## Finding the pressure that gives Au5HCl4 (I4/mmm) the wanted volume per atom

Using PET-OMat-S+D3(BJ) in UPET, I search for the pressure at which the volume per atom of Au5HCl4 (I4/mmm) equals 24.03 Å³, within 0.20 Å³. The settings at which I am able to carry out runs are 0, 1.5, 3 and 4.5 GPa.

I begin at 1.5 GPa, which gives 22.34 Å³. My result is too low at this point. Since pressure lowers the volume per atom, the next setting should be 0 GPa. It gives 23.92 Å³. That meets the tolerance, and the search is complete.